## The minimum direct gap of HfSn2S6 (single layer) as the biaxial strain in its plane is varied

Using PBEsol in FLEUR MaX-R8.1, we searched for the biaxial strain in its plane at which HfSn2S6 (single layer) has a minimum direct gap of 1.294 eV, within 0.020 eV. We took the structures from earlier relaxations with r2SCAN. Only 0, +1.2, +2.4 and +4.8 % are available as settings for the runs.

Starting at 0 %, we obtain 1.442 eV.

The first run, at one end of the range of settings, gave a value above the target. All remaining settings lay on one side of it. We therefore ran +2.4 % next, which gave 1.300 eV. The search stops here, since the result matches 1.294 eV within the tolerance.